Finding the biaxial strain in the (11-20) plane that gives GaInBiAs (P3m1) the wanted volume per atom

Goal: a volume per atom of 28.698 Å³ for GaInBiAs (P3m1), within 0.050 Å³, by tuning the biaxial strain in the (11-20) plane. Calculations: LDA in VASP. The settings open to me are -1, 0, +1 and +2 %, and nothing else.

I started at 0 % and got 29.000 Å³. Result is too high. From physics, stretching a crystal usually gives it more volume. Next I ran -1 %, and it gave 28.683 Å³. This is within tolerance, so the search ends after two runs.